To identify, among 9 films with (110) faces, a crystal with an electron affinity of 4.350 eV to within 0.090 eV, r2SCAN+D3(BJ) calculations in VASP are carried out for one candidate after another. All structures had been relaxed beforehand at the PBEsol level. From earlier work, the band gap is available for each of the candidates, and is collected in the following table.

```json
[
  {"candidate": "HgSe(110)", "crystal structure": "zinc blende", "film": "10.9 Å", "band gap (eV)": 0.542},
  {"candidate": "InN(110)", "crystal structure": "zinc blende", "film": "5.3 Å", "band gap (eV)": 0.800},
  {"candidate": "CaGeN2(110)", "crystal structure": "I-42d", "film": "7.7 Å", "band gap (eV)": 2.389},
  {"candidate": "CuI(110)", "crystal structure": "zinc blende", "film": "10.6 Å", "band gap (eV)": 2.046},
  {"candidate": "InAs(110)", "crystal structure": "zinc blende", "film": "12.9 Å", "band gap (eV)": 0.911},
  {"candidate": "ZnS(110)", "crystal structure": "zinc blende", "film": "15.2 Å", "band gap (eV)": 2.935},
  {"candidate": "In2BiP(110)", "crystal structure": "–", "film": "8 Å, Bi at the surface", "band gap (eV)": 0.335},
  {"candidate": "CdO(110)", "crystal structure": "zinc blende", "film": "10.7 Å", "band gap (eV)": 0.663},
  {"candidate": "SnS2(110)", "crystal structure": "I-42d", "film": "12.2 Å", "band gap (eV)": 1.895}
]
```

Earlier results for films with (110) faces show that those with a larger band gap mostly have a smaller electron affinity, and this guides the choice of candidate. First in line is HgSe(110), with a calculated electron affinity of 4.899 eV. The next candidate, InN(110), has a larger band gap, namely 0.800 eV, since the last result was too high. Its value is 4.515 eV. The two most recent results, taken as lying on a straight line, indicate a band gap of approximately 0.911 eV. InAs(110), with 0.911 eV, is closest to this and yields 4.192 eV. After three runs, the search ends without a match. The rule that guided it, together with the values obtained, points to a band gap between 0.800 eV and 0.911 eV for a target of 4.350 eV, but no candidate left untried lies in that range. Of the crystals computed, InAs(110) came closest, with 4.192 eV.